**Finding the strain along [001] under uniaxial stress that gives PbSe (rock salt) a set band gap**

VASP 6.6.1 calculations with G0W0@PBE guide the search. The target is a band gap of 0.52 eV for PbSe (rock salt), within 0.01 eV. We vary the strain along [001] under uniaxial stress. All structures are first relaxed with PBEsol. Only then do we compute the values. We restrict the search to the settings we can compute, which are -3, -2, -1 and 0 %.

We start at 0 %. The result is 0.60 eV. The first run used a setting at one end of the range and gave a value that is too high. Only settings on one side remain. The next run therefore uses -2 %, which gives 0.52 eV. This lies within the tolerance of the target, so the search ends.